Target strain normal to the plane for In3BiAsP (Pm): a scan over biaxial strain in the (001) plane

The aim is to find the biaxial strain in the (001) plane at which the strain normal to the plane of In3BiAsP (Pm) reaches 0.50 %, within 0.10 %. Calculations with PBE in VASP answer this. Calculations could be carried out at -1.6, -0.8, +0.8 and +1.6 % and at no other settings.

We begin at -1.6 %. The result is 0.96 %. The value obtained so far is too high. Since a crystal that is stretched in a plane usually gets thinner across it, the search moves to +0.8 %. This run gives -0.47 %. The last two runs suggest, on a straight line, a setting of about -0.83 %. The closest available choice is -0.8 %, which gives 0.47 %. The result is within the tolerance. No further runs are needed.